Finding the biaxial strain in the (100) plane that gives Sr2I2O (Ibam) the wanted volume per atom

Goal: the biaxial strain in the (100) plane that brings the volume per atom of Sr2I2O (Ibam) to 33.134 Å³, within 0.006 Å³. Each run is a calculation with PBE in CP2K 2026.2. The setup allows runs at -0.5, 0, +0.5 and +1 %, with no settings in between or beyond these.

At 0 % the result is 33.156 Å³.

So far the result is too high. It is known that stretching a crystal usually gives it more volume. That points to -0.5 % as the next setting, and it gives 33.130 Å³.

That is close enough to the target of 33.134 Å³, and the search stops after two runs.

Interpolated between the runs, 33.134 Å³ exactly corresponds to roughly -0.423 %.